## Finding the biaxial strain in the (010) plane that gives ZrWBi2O8 (C2) the wanted strain normal to the plane

Using PBEsol in VASP, we look for the biaxial strain in the (010) plane at which the strain normal to the plane of ZrWBi2O8 (C2) equals -1.495 % to within 0.200 %. Keep in mind that calculations are available only at -2.4, -1.2, +1.2 and +2.4 %, so the answer has to be one of these settings.

At -2.4 %, the first calculation yields 2.428 %. So far the result is too high. Recall that a crystal that is stretched in a plane usually gets thinner across it. Following that, we try +1.2 % next and obtain -1.078 %. Continuing in the same direction to +2.4 %, we find -2.087 %. The search ends without a match. The neighbouring settings +1.2 % and +2.4 % give results on either side of -1.495 %, and both fall outside the tolerance. Of the two, +1.2 % comes closest, at -1.078 %. Interpolating linearly between them puts the target at about +1.7 %.